At what share of Ca replaced by Zn does the volume per atom of CaO (rock salt) reach 9.89 Å³ within 0.20 Å³? Runs with PBEsol in VASP 6.6.1 settle this. Calculations are available only at 0, 25, 50, 75 and 100 %, so the answer must be chosen from these settings.

A first calculation at 75 % yields 10.75 Å³. This is too high, and one run does not show which way to go, so a second run follows at 25 %. It gives 12.71 Å³. A straight line through the last two runs reaches the target near 97 %. The nearest available setting, 100 %, gives 9.76 Å³. This agrees with the target of 9.89 Å³ within the tolerance, so the search ends after three runs.